We have 12 crystals that contain cobalt to choose from. We want one with a bulk modulus of 189.5 GPa, give or take 3.0 GPa. Each candidate is calculated in turn with SevenNet-l3i5 in SevenNet 0.13.0.

First, the volume per atom of every candidate. Earlier calculations give these values:

```
candidate,volume per atom (Å³)
CrCoTe2 (P-3m1),19.8
ZrCo2Si6 (Immm),14.5
Co2O3 (R-3c),9.1
Fe9CoPt2 (C2/m),12.7
MgCo6Si6 (P6/mmm),12.0
Co2Ni2Pt (R3m),12.1
Co3PdSi3Ge (Pm),12.9
CoNi2Ru (Cc),11.5
VCo2PdSi2 (P2_1/m),12.4
TiCo6Mo (P-6m2),11.5
V4Co4Si3Ge (P-43m),13.6
TiNbAl2Co8 (P3m1),12.1
```

Earlier results for crystals that contain cobalt link the two properties the opposite way: a larger volume per atom mostly comes with a lower bulk modulus. This holds for crystals that contain cobalt, and we use it to guide the choice.

1. We begin with TiCo6Mo and get 211.7 GPa.
2. We are above the target. So we look for a larger volume per atom. Co2Ni2Pt, at 12.1 Å³, gives 159.6 GPa.
3. Too low. The next candidate should have a smaller volume per atom. We choose MgCo6Si6, whose volume per atom is 12.0 Å³, and get 191.7 GPa.

That is close enough to 189.5 GPa. This crystal is the one we wanted.